# Pressure of Ag (Pm-3m) as a function of volume per atom

We search for the volume per atom that brings the pressure of Ag (Pm-3m) to 2.0 GPa ± 0.7 GPa, using RPBE in VASP 6.6.1. Only 19.324, 20.202, 21.082, 22.837, 23.716 and 24.594 Å³ can be used as settings for the runs.

Starting from 22.837 Å³ gives -2.0 GPa.

The search moves to 21.082 Å³, because the value is too low and a smaller volume means a higher pressure. The result there is 2.3 GPa.

The tolerance is met, and the search concludes.

Exactly 2.0 GPa would lie at about 21.204 Å³, interpolated between the runs.